For Zn3CdTe4 (Cm), the density should come to 5.847 g/cm³, within 0.009 g/cm³, and the task is to find the biaxial strain in the (001) plane that does this. Calculations are made with Stillinger-Weber in LAMMPS 22 Jul 2025. Runs are possible only at the following settings: -2.25, -1.5, -0.75 and 0 %.

First run: at -0.75 %, the value is 5.772 g/cm³. So far the result is too low. It is known that stretching a crystal usually lowers its density. That points to -1.5 % as the next setting, and it gives 5.818 g/cm³. The straight line through the two latest points crosses the target at roughly -1.97 %. At -2.25 %, the nearest setting, the value is 5.865 g/cm³. Between -2.25 % and -1.5 % the result passes the target of 5.847 g/cm³, but neither of these two neighbouring settings lands within the tolerance. The nearest result is 5.865 g/cm³, from -2.25 %. A straight-line estimate puts the target at about -1.96 %.